The target is a uniaxial stress of -0.42 GPa for GaCuAsCl (Cc), within 0.04 GPa. To find the strain along [010] under uniaxial stress that gives it, runs with MACE-MPA-0 in MACE 0.3.16 were made. Only the following settings are available for the runs: -1.5, -0.75, +0.75 and +1.5 %.

With the first setting, +1.5 %, the value is 0.34 GPa. So far the value is too high. Since more stretching needs more tensile stress, the next setting lies on the side that corrects this, and -0.75 % gives -0.19 GPa. A straight line through the last two runs reaches the target at about -1.73 %. The nearest available setting is -1.5 %, which gives -0.40 GPa. This lies within the tolerance, and the search ends here.